Among 8 crystals of four elements, we look for a crystal whose density equals 6.051 g/cm³ within 0.200 g/cm³. Each candidate is calculated in turn with MACE-MPA-0 in MACE 0.3.16.

Each candidate's mean atomic mass, known in advance, appears in the table below.

```
candidate	mean atomic mass (u)
MnCd2SiO6 (Fm-3m)	40.38
Zn6WMoN8 (Pm)	49.01
Mg2ZnCd2O5 (Cm)	41.88
TiMo2Si2C5 (R3m)	35.60
TaWSi2Ge2 (C2/m)	94.37
CaMgRh4O8 (F-43m)	43.14
ZrHfCN (P4/mmm)	73.93
La2ScTaO7 (Cmmm)	55.97
```

Earlier results for crystals of four elements show that those with a higher mean atomic mass mostly have a higher density, and this trend guides the choice among the candidates.

The search begins with TiMo2Si2C5, which yields 4.937 g/cm³.

This is too low, so we turn to a crystal with a higher mean atomic mass: Zn6WMoN8, with 49.01 u, gives 6.481 g/cm³.

The last two results place the target at a mean atomic mass of about 45.28 u on a straight line. Nearest among the remaining crystals is CaMgRh4O8 (43.14 u), which gave 5.837 g/cm³.

Search terminated without result. From the results so far and the search rule, the sought crystal should have a mean atomic mass between 43.14 u and 49.01 u. None of the untried candidates falls in this interval. Closest value obtained: 5.837 g/cm³, for CaMgRh4O8.